### Setting the mean nearest-neighbour distance of Zn2PH (P-6m2) by varying the pressure

At which pressure does the mean nearest-neighbour distance of Zn2PH (P-6m2) come to 2.28 Å, within 0.01 Å? This question is answered here with PET-MAD-S 1.6 calculations in UPET. Only the settings 0, 2, 4 and 6 GPa were available for the runs.

I started with a run at 0 GPa, which gives 2.31 Å. It is known that pressure usually brings the atoms closer together. As the current value was too high, this pointed towards 2 GPa, and that run returned 2.28 Å. As this falls within the allowed deviation from 2.28 Å, the search stopped here, having taken two runs in total.